Among 8 crystals of space group P-42m, one with an effective hole mass of 0.552 mₑ, within 0.020 mₑ, is sought. The effective hole mass is obtained with r2SCAN in VASP, one candidate per run.

Earlier calculations give the band gap for every candidate, as shown in the following table.

\begin{tabular}{lr}
\hline
candidate & band gap (eV) \\
\hline
Al4Bi2SbAs & 0.76 \\
Al4SbAsP2 & 0.89 \\
Al4SbAs2P & 0.95 \\
CaZnCd2O4 & 1.21 \\
Zn4Te2SeS & 1.45 \\
Ga4Sb2AsP & 0.37 \\
Ga3InTl4Se8 & 0.90 \\
GaIn3Tl4Se8 & 0.99 \\
\hline
\end{tabular}

In earlier results for crystals of space group P-42m, the band gap and the effective hole mass mostly rise together: a larger band gap comes with a larger effective hole mass. This is used to select candidates.

Starting with Al4SbAs2P, the result is 0.263 mₑ.

The result is too low, so the next candidate has a larger band gap: GaIn3Tl4Se8, at 0.99 eV. It gives 0.556 mₑ.

The result matches the target of 0.552 mₑ within the tolerance, so this crystal is the one sought.